Problem: which of 16 crystals that contain indium has a Young's modulus of 332.1 GPa, within 9.0 GPa? The Young's modulus is calculated with PBE in VASP, one candidate at a time. Known formation energies of the candidates, from earlier calculations, are listed below.

```
candidate   structure  formation energy (eV/atom)
In2CdO4        spinel                      −1.458
AlGa3InSb5        R3m                      −0.137
Al3InSbAs3        R3m                      −0.323
Y2InN3           Immm                      −1.044
InBN2           P-4m2                       0.065
Al3InSb3As        R3m                      −0.193
AlIn3As4        P-43m                      −0.291
In2CS             R3m                       0.244
Al5InP6          P31m                      −0.558
Al3GaIn2P6       P31m                      −0.442
ScInCu2       Heusler                      −0.317
InMo3           Fm-3m                       0.389
Sc5InN6          C2/m                      −1.521
YSc2In2N5        I4mm                      −0.924
Sc2AlInN4        P3m1                      −1.089
ScInN2           P3m1                      −0.775
```

For crystals that contain indium, earlier results suggest that a higher formation energy mostly comes with a lower Young's modulus. The candidates are picked with this in mind.

First comes Al5InP6. Its Young's modulus is 108.8 GPa.

Since the value is too low, the search moves to a lower formation energy. The choice is Sc5InN6 (−1.521 eV/atom), which gives 328.4 GPa.

Match found. The search is complete after two runs.